Which biaxial strain in the (001) plane gives Li4VInO6 (Cm) a band gap of 2.60 eV, within 0.01 eV, is determined here by calculations with PBEsol in Quantum ESPRESSO. Runs could be performed at -1, -0.5, 0, +0.5 and +1 % and at no other settings.

The first run, at 0 %, gives 2.57 eV. This is too low, and one run does not show which way to go, so a second run is made at -1 %. It gives 2.50 eV. Drawing a straight line through the last two results puts the target near +0.43 %, so the next run is at +0.5 %, the closest setting available. It gives 2.60 eV. Since this is within the tolerance of the target value, the search was complete after three runs.